The task is to find which of 12 crystals that contain gallium has an effective electron mass of 0.197 mₑ, within 0.010 mₑ. The effective electron mass is calculated for one candidate at a time with LDA in CP2K. We did not relax the structures with the same method: that step was done with r2SCAN.

For each candidate, the band gap is already available from earlier calculations. The values are as follows.

```
candidate    structure  band gap (eV)
AlGaCu2O4         Imm2            1.4
Al3Ga2In3N8         Pm            1.2
Zn3GaInO6          R3m            0.4
Al2Ga2InP5        Imm2            1.3
ScAl4Ga3N8          Cm            3.1
Y3Al3Ga2N8          Pm            1.3
Ga2CdO4         spinel            1.6
Ga5B2N7            R3m            2.5
AlGa2BN4            Pm            2.5
GaInP2           P-4m2            0.7
Al3GaSb4            Cc            0.7
Al2GaInN4        P-6m2            1.3
```

For crystals that contain gallium, earlier results suggest that the effective electron mass is mostly larger when the band gap is larger. The choice of candidates follows this trend.

1. Our first calculation, for GaInP2, gives an effective electron mass of 0.060 mₑ.
2. The result is below the target. We move to a crystal with a larger band gap, Ga2CdO4 at 1.6 eV, and obtain 0.192 mₑ.

That settles it after two runs: this crystal is the one we were looking for.